# Finding the biaxial strain in the (0001) plane that gives TiAlGeN (P-6m2) a desired mean nearest-neighbour distance

Calculations with rev-vdW-DF2 in VASP are used to determine the biaxial strain in the (0001) plane at which TiAlGeN (P-6m2) reaches a mean nearest-neighbour distance of 2.363 Å, allowing a deviation of 0.001 Å. Calculations are available only at -3, -2, -1 and 0 %, so the answer can be given only in terms of these settings.

The first run, at 0 %, gives 2.372 Å. It is established that stretching a crystal usually moves its atoms apart. As the value found up to this point is too high, the search continued at −1 %, where the calculation gave 2.370 Å. Continuing in the same direction, since the last step did not go far enough, the next run at −2 % gives 2.365 Å. This is closer to the target but still short of it, and the search therefore continues in the same direction at −3 %, which yields 2.363 Å. With this value inside the tolerance, the search is complete, having taken four runs in total.